A search among crystals of three elements for a crystal with a given band gap

The task is to find, among 14 crystals of three elements, a crystal with a band gap of 2.799 eV to within 0.200 eV. Each candidate is calculated in turn with MS2 in GPAW. All structures had previously been relaxed with PBE, a different method from the one used for the properties. The mean atomic mass is already known for every candidate and is listed in the table below.

| candidate | mean atomic mass (u) |
|---|---|
| Mo6PbS8 (R-3) | 69.29 |
| AlInP2 (P-4m2) | 50.94 |
| MgSiO3 (R32) | 20.08 |
| WBrN (Cmmm) | 92.58 |
| ZnCd3Se4 (P-43m) | 89.81 |
| Nb2PbO6 (R3) | 54.33 |
| ZrTiH2 (Pm) | 35.28 |
| YAlO3 (R-3c) | 32.78 |
| Al6Co2Ni (P-3m1) | 37.61 |
| ZrTi3O8 (Pm) | 30.23 |
| Ti2AlAg (P4/mmm) | 57.65 |
| KAu3O2 (P-3m1) | 110.33 |
| LiIn2Ir (Heusler) | 107.20 |
| GaAlN2 (Pmn2_1) | 31.18 |

Since earlier results for crystals of three elements show a higher mean atomic mass mostly accompanying a smaller band gap, the search among them relied on this tendency.

For the first candidate, Ti2AlAg, the calculation gives 0.000 eV.

The result is below the target, so MgSiO3, with a lower mean atomic mass of 20.08 u, is calculated next and gives 5.375 eV.

A linear estimate from the last two results places the target near a mean atomic mass of 38.09 u, so we take Al6Co2Ni, the closest remaining candidate at 37.61 u, which yields 0.000 eV.

A straight line through the last two results puts the target at a mean atomic mass of about 28.48 u. Of the remaining candidates, ZrTi3O8 comes closest (30.23 u), and it gives 3.261 eV.

Following a linear estimate of about 31.28 u for the mean atomic mass, we choose GaAlN2, the closest remaining candidate at 31.18 u, and obtain 2.938 eV.

This crystal therefore meets the target of 2.799 eV, which completes the search after five runs.